Which of 10 crystals that contain cadmium reaches a minimum direct gap of 0.899 eV, within 0.050 eV? To answer this, I computed the minimum direct gap of one candidate at a time with LDA in GPAW. I list below the mean atomic mass of each candidate, which is known in advance.

| candidate | mean atomic mass (u) |
|---|---|
| Li2CdSnS4 (I-42m) | 47 |
| ZnCd2Se3 (I-4m2) | 88 |
| MgZnCd2Te4 (P3m1) | 103 |
| CaCdSn2O4 (Pm) | 57 |
| CdF2 (fluorite) | 50 |
| CdS (P6_3mc) | 72 |
| Cd2SeS (P-4m2) | 84 |
| Cd4Se3S (Cm) | 90 |
| Zn3CdSeS3 (P3m1) | 60 |
| Cd2SeS (Pmn2_1) | 84 |

Within crystals that contain cadmium, earlier calculations show that the minimum direct gap mostly moves against the mean atomic mass, such that a higher mean atomic mass means a smaller minimum direct gap. The search followed this trend. The first candidate was ZnCd2Se3, for which I obtained a minimum direct gap of 0.582 eV. The result lies below the target, which calls for a lower mean atomic mass. I took Cd2SeS (P-4m2), at 84 u, and its calculation gave 0.619 eV. Drawing a straight line through the two most recent points, I expect the target at a mean atomic mass of roughly 54 u. I therefore calculated CaCdSn2O4, whose mean atomic mass of 57 u is the closest left, and obtained 1.392 eV. A linear estimate from the last two results places the target near a mean atomic mass of 74 u. The nearest remaining candidate is CdS, with 72 u, which gave 0.931 eV. This agrees with 0.899 eV within the tolerance, so no further candidates needed to be examined.